# Matching the formation energy to a target across crystals that contain aluminium

Which of 9 crystals that contain aluminium has a formation energy of -1.067 eV/atom, within 0.090 eV/atom? The formation energy is calculated with PBEsol in Quantum ESPRESSO, one candidate at a time.

The mean nearest-neighbour distance of each candidate is known from earlier calculations:

```json
[
  {"candidate": "YAl2GaN4", "structure": "P-42m", "mean nearest-neighbour distance (Å)": 1.9707},
  {"candidate": "TiCrAlC", "structure": "P-6m2", "mean nearest-neighbour distance (Å)": 2.1867},
  {"candidate": "AlGa2InSb2As2", "structure": "Pm", "mean nearest-neighbour distance (Å)": 2.5299},
  {"candidate": "LiZnAl", "structure": "P4mm", "mean nearest-neighbour distance (Å)": 2.7301},
  {"candidate": "NbAl10Mo", "structure": "R-3", "mean nearest-neighbour distance (Å)": 2.7086},
  {"candidate": "ScAlGeO", "structure": "R-3m", "mean nearest-neighbour distance (Å)": 2.1158},
  {"candidate": "Al2GaInN4", "structure": "P3m1", "mean nearest-neighbour distance (Å)": 1.9291},
  {"candidate": "Y2AlGaO6", "structure": "Cm", "mean nearest-neighbour distance (Å)": 1.9873},
  {"candidate": "V2AlGaO8", "structure": "P-1", "mean nearest-neighbour distance (Å)": 1.7932}
]
```

Guide for the choice: in earlier results for crystals that contain aluminium, the formation energy was mostly higher where the mean nearest-neighbour distance was larger. We start with LiZnAl and obtain 0.008 eV/atom. Too high, so next comes a crystal with a smaller mean nearest-neighbour distance: AlGa2InSb2As2, at 2.5299 Å. It gives -0.176 eV/atom. The value exceeds the target, so the next candidate has a smaller mean nearest-neighbour distance. TiCrAlC, at 2.1867 Å, gives -0.475 eV/atom. Above the target. Next is YAl2GaN4, whose mean nearest-neighbour distance is smaller at 1.9707 Å, with a result of -1.128 eV/atom. This is the crystal that was looked for. Total: four runs.